At which strain along [001] under uniaxial stress does the volume per atom of AlN (rock salt) reach 8.18 Å³, within 0.01 Å³? This is answered with r2SCAN calculations in VASP. Calculations can be carried out only at the following settings: -1.5, -0.75, 0, +0.75 and +1.5 %.

At +0.75 %, the first run gives 8.23 Å³.

So far the result is too high, and stretching a crystal usually gives it more volume. This points to 0 % as the next setting, which yields 8.21 Å³.

The last step went the right way but not far enough, so the next run is at -0.75 %, further on. It gives 8.18 Å³.

This is within the tolerance of the target, and the search ends.